We determine the strain along [0001] under uniaxial stress for which the minimum direct gap of In2AsP (P3m1) comes to 0.193 eV, within 0.006 eV, by a sequence of calculations with PBE in FLEUR. The structures used here are those obtained earlier by relaxation with PBEsol. At settings other than -1.5, -1, -0.5 and 0 %, no runs could be done.

The search begins at 0 %, where the result is 0.146 eV. The first run was made at one end of the available range of settings, and its value was too low. Only settings on one side therefore remain, and the next run, at -1 %, gives 0.210 eV.

Drawing a straight line through the two most recent results gives an estimate of about -0.73 %. At the nearest available setting, -0.5 %, the value is 0.179 eV. No available setting meets the tolerance. The target of 0.193 eV lies between the results for the neighbouring settings -1 % and -0.5 %, of which -0.5 % comes closer, at 0.179 eV. A straight line through the two results reaches the target near -0.73 %.